This search finds the share of K replaced by Cs for which the mean nearest-neighbour distance of K4Ag2BiSb (Amm2) equals 3.35 Å within 0.01 Å. Calculations: PBE, GPAW 26.7.0. We can only run the calculations at 0, 25, 50, 75 and 100 %.

The first run, at 75 %, gives 3.31 Å. The value is too low, but the direction is not yet known. A second run at 50 % gives 3.27 Å. From the last two runs, a straight line hits the target at roughly 100 %. At 100 %, the closest setting, the result is 3.35 Å. The value is close enough. The search ends after three runs.